This search looks for the pressure that gives Al2BN3 (P3m1) a volume per atom of 8.71 Å³, within 0.02 Å³. Each run is a calculation with WC in SIESTA. Runs were possible at a fixed set of values, namely 0, 3, 6, 9 and 12 GPa.

The search begins at 0 GPa, which gives 9.04 Å³.

The result is too high. Basic physics says that pressure lowers the volume per atom. This makes 3 GPa the sensible next setting. It returns 8.92 Å³.

A linear estimate from the last two runs puts the target near 8.3 GPa. We run at 9 GPa, the nearest setting. The result is 8.71 Å³.

It lies within the tolerance of the target. No further run is needed.